This section searches 11 crystals that contain oxygen for one with a band gap of 9.796 eV, to within 0.200 eV. Candidates are calculated one at a time with GLLB-SC in GPAW. All structures entering these calculations had previously been relaxed with HSE06. The table below lists the candidates together with their mean atomic mass, which is already known.

| candidate | structure | mean atomic mass (u) |
|---|---|---|
| SrSnO3 | cubic perovskite | 50.9 |
| BaTiO3 | R3m | 46.6 |
| SiO2 | P3_221 | 20.0 |
| BaZrO3 | cubic perovskite | 55.3 |
| NaNbO3 | P4mm | 32.8 |
| ZnGeO3 | R-3 | 37.2 |
| Na2BiSbO4 | C2 | 55.1 |
| ZrTiO4 | Pmmm | 33.8 |
| Sr3SiO | Imma | 61.4 |
| GeO2 | P4_12_12 | 34.9 |
| TiO2 | Pnma | 26.6 |

Earlier results suggest a useful rule for crystals that contain oxygen: where the mean atomic mass is higher, the band gap is mostly smaller. The search followed this rule in choosing candidates. The first calculation is made for Sr3SiO and gives 0.995 eV. The value falls short of the target, and the search therefore moves to a lower mean atomic mass. For SiO2, with a mean atomic mass of 20.0 u, the result is 9.932 eV. This crystal is therefore the one that was sought, found after two runs.